Which of the crystals of space group P-3m1 has the maximum zone-centre phonon frequency without LO shift we are after?

We have 10 crystals of space group P-3m1 and want one whose maximum zone-centre phonon frequency without LO shift is 841.7 cm⁻¹, give or take 20.0 cm⁻¹. The maximum zone-centre phonon frequency without LO shift is calculated with UPET 0.3.1 at the PET-MAD-S 1.6 level, one crystal at a time. Here is the mean nearest-neighbour distance of each candidate, as found in earlier calculations.

| candidate | mean nearest-neighbour distance (Å) |
|---|---|
| Sb3Se2S | 2.92 |
| Ca2PbF6 | 2.37 |
| KTiS2 | 2.65 |
| La2CdPd4Pb | 2.88 |
| HfTa2C3 | 2.25 |
| Ge2SnS3 | 2.76 |
| CaBe2N2 | 1.87 |
| AlIn2SbP2 | 2.71 |
| Hf3CN2 | 2.26 |
| Hg3Se2S | 2.83 |

Among crystals of space group P-3m1, a larger mean nearest-neighbour distance has mostly gone with a lower maximum zone-centre phonon frequency without LO shift in earlier results, and this helps us decide what to try next.

1. First, HfTa2C3: the calculation gives 625.4 cm⁻¹.
2. We are below the target, so we go to CaBe2N2, whose mean nearest-neighbour distance is smaller at 1.87 Å. This gives 847.7 cm⁻¹.

That is close enough to the target of 841.7 cm⁻¹, so the search ends with this crystal.